At which biaxial strain in the (111) plane does the density of Cr3PtN (Pm-3m) reach 10.81 g/cm³, within 0.03 g/cm³? Calculations with MACE-MPA-0 in MACE 0.3.16 answer this. The available settings are 0, +1.2, +2.4 and +3.6 %. Runs at other settings are not possible.

At +3.6 %, the first calculation gives 10.30 g/cm³. The value is too low, and stretching a crystal usually lowers its density. The next setting is therefore +1.2 %, with a result of 10.65 g/cm³. From a straight line through the last two results, the target lies near +0.1 %. At 0 %, the closest available setting, the result is 10.81 g/cm³. That is close enough to 10.81 g/cm³, and no further runs are made.